### Searching crystals that contain gallium for a given formation energy

Among 8 crystals that contain gallium, one is wanted with a formation energy of -1.328 eV/atom, give or take 0.100 eV/atom. The formation energy comes from PBE calculations in VASP 6.6.1, run for one candidate at a time.

The table below lists the mean nearest-neighbour distance of each candidate, taken from earlier calculations.

```
candidate   structure  mean nearest-neighbour distance (Å)
MgGa2SiO6       P-6m2                                 1.84
Al3GaSb4          R3m                                 2.70
Ga4As3F3           C2                                 2.11
NaGaInCuO4       P3m1                                 2.02
Sc2GaInSe6      P-3m1                                 2.67
Lu2AlGaO6          Cm                                 1.94
Sr3GaPO7       P6_3mc                                 1.84
Al6GaBSb8       P-42m                                 2.58
```

The choice here is guided by earlier results for crystals that contain gallium, where a larger mean nearest-neighbour distance has mostly come with a higher formation energy.

A first calculation for Ga4As3F3 yields a formation energy of -1.013 eV/atom. Too high. Moving to a smaller mean nearest-neighbour distance, the next choice is NaGaInCuO4 (2.02 Å), which yields -1.309 eV/atom. This crystal is within the tolerance, and the search is complete.